**Data for FeCo7 (P4/mmm): mean nearest-neighbour distance against strain along [100] under uniaxial stress**

Sought: the strain along [100] under uniaxial stress that gives FeCo7 (P4/mmm) a mean nearest-neighbour distance of 2.468 Å, within 0.001 Å. All runs were made with SevenNet-0 in SevenNet 0.13.0. No settings other than -1.5, -1, -0.5 and 0 % were considered in the calculations.

First, a run at −1.5 % is performed, giving 2.460 Å. The next run used −1 %, which gave 2.464 Å. This setting was chosen on the side indicated by physics, since stretching a crystal usually moves its atoms apart and the preceding value was too low. The target is estimated at about −0.50 % by a straight line through the two latest runs. The nearest setting that can be used is −0.5 %, and it gives 2.468 Å. This value lies within the tolerance, so the search was concluded after three runs.